The question is which of 10 crystals of space group F-43m that contain tin has a shear modulus of 29.7 GPa, within 1.0 GPa. The shear modulus is calculated with PET-MAD-S 1.6 in UPET 0.3.1, one candidate at a time.

Earlier calculations have already provided the mean nearest-neighbour distance of every candidate, summarised in the table that follows.

```
candidate  mean nearest-neighbour distance (Å)
LiCdPdSn                                 2.832
Li2AuSn                                  2.806
LiCdPtSn                                 2.822
CsRbSnI6                                 3.158
Cu4PdSn                                  2.572
SnSiO4                                   1.655
Ge5SnN8                                  1.959
Na2AuSn                                  3.015
Li2HgSn                                  2.935
LiMgAgSn                                 2.891
```

Earlier results for crystals of space group F-43m that contain tin point to a tendency for the shear modulus to be lower when the mean nearest-neighbour distance is larger, and the search makes use of this. Starting with Ge5SnN8, the calculation gives 141.2 GPa. That is too high, so a crystal with a larger mean nearest-neighbour distance is chosen next: CsRbSnI6, whose mean nearest-neighbour distance is 3.158 Å. It gives 4.2 GPa. The last two results, taken on a straight line, point to a mean nearest-neighbour distance of about 2.935 Å, so Li2HgSn is chosen, whose mean nearest-neighbour distance of 2.935 Å is closest among those left. It gives 11.0 GPa. As the result is too low, the search moves to a smaller mean nearest-neighbour distance and takes Li2AuSn (2.806 Å), which comes out at 30.0 GPa. This result lies within the tolerance, and the crystal is the one sought.